The aim is to identify, among 12 point defects in crystals that contain titanium, a crystal with a defect formation energy of 2.5 eV within 0.1 eV, calculating the defect formation energy of one candidate after another with MACE-MPA-0 in MACE 0.3.16.

Earlier calculations give the maximum shift of a host atom of each candidate, as listed in the table below.

| candidate | crystal structure | defect | max. shift of a host atom (Å) |
|---|---|---|---|
| ZrHfTiGeO8 | I-4 | O interstitial, cell of 25 atoms | 0.66 |
| TiAl2Co3 | Pmma | Al vacancy (site 1 of 2), cell of 23 atoms | 0.06 |
| Ti4H5 | P-42m | H vacancy (site 2 of 3), cell of 35 atoms | 0.07 |
| Ti3NbN4 | P4/mmm | N vacancy (next to 1 Nb and 5 Ti), cell of 31 atoms | 0.08 |
| Ti3Co20B6 | Fm-3m | Co interstitial, cell of 30 atoms | 0.11 |
| TiTaAl4 | Amm2 | Al vacancy (site 1 of 4), cell of 35 atoms | 0.10 |
| Ti | hcp | O interstitial, cell of 37 atoms | 0.03 |
| TiVZn6 | P4/mmm | V-on-Zn antisite (next to 4 Ti and 8 Zn), cell of 32 atoms | 0.08 |
| ZrTi3O8 | P2/m | O vacancy (site 2 of 4), cell of 47 atoms | 0.30 |
| Ti2NbCo8W | Pmm2 | Ti vacancy (next to 12 Co, 2 Ti and 2 W), cell of 23 atoms | 0.33 |
| NaTi2BiO6 | R3 | Bi-on-Ti antisite (6-fold site), cell of 40 atoms | 0.39 |
| Hf4TiN5 | R-3m | Hf vacancy (site 2 of 2), cell of 29 atoms | 0.11 |

Earlier results for point defects in crystals that contain titanium show that those with a larger maximum shift of a host atom mostly have a higher defect formation energy, and this guides the choice of candidates.

The crystal the Ti vacancy in Ti2NbCo8W comes first, and its defect formation energy turns out to be 3.5 eV.

The value is too high, which points to a smaller maximum shift of a host atom. The next choice, the Co interstitial in Ti3Co20B6 at 0.11 Å, yields 2.5 eV.

The value is close enough to the target of 2.5 eV, so the search ends with this crystal.